Here the question is which of 11 crystals of space group R3 reaches a minimum optical phonon frequency of 184.96 cm⁻¹, within 4.00 cm⁻¹. The candidates are calculated with PBEsol in the unnamed plane-wave code, one at a time. The table below gives the known mean atomic mass of each candidate.

| candidate | mean atomic mass (u) |
|---|---|
| ScFeBi2O6 | 61.48 |
| ScIn3O6 | 48.54 |
| Ni3SO6 | 30.41 |
| AlGa2InO6 | 37.72 |
| Ga7As3P4 | 59.77 |
| TiCr3O6 | 29.98 |
| YIn3O6 | 52.94 |
| ScGa5N6 | 39.80 |
| InNi2AsO6 | 40.31 |
| ScAlGa2O6 | 30.74 |
| NaZr2BiO6 | 51.04 |

Earlier results for crystals of space group R3 show that those with a higher mean atomic mass mostly have a lower minimum optical phonon frequency, and this guides the choice of candidates.

Our first choice is ScGa5N6, and its minimum optical phonon frequency turns out to be 137.89 cm⁻¹. As the value falls short of the target, a crystal with a lower mean atomic mass is chosen next. This is TiCr3O6, at 29.98 u, and the result is 193.99 cm⁻¹. A straight line through the last two results puts the target at a mean atomic mass of about 31.56 u. Of the remaining candidates, ScAlGa2O6 comes nearest, with 30.74 u, and gives 184.68 cm⁻¹. This matches the target within the tolerance, so this crystal is the one we were looking for.